Band gap of CdCO3 (R-3c) as a function of biaxial strain in the (10-10) plane

We search for the biaxial strain in the (10-10) plane that brings the band gap of CdCO3 (R-3c) to 2.684 eV within 0.005 eV, using PBE in VASP. The setup permits calculations at -3.6, -2.4, -1.2 and 0 % and at no other settings.

The search begins at 0 %, which gives 2.611 eV. Because the first run sits at an end of the range and falls short, the search continues on the one remaining side. Setting -1.2 % follows and yields 2.655 eV. A linear estimate from the last two results points to roughly -2.0 %, so the next run goes to -2.4 %, the closest available setting, and returns 2.687 eV. This is close enough to 2.684 eV to meet the tolerance, so no further runs follow.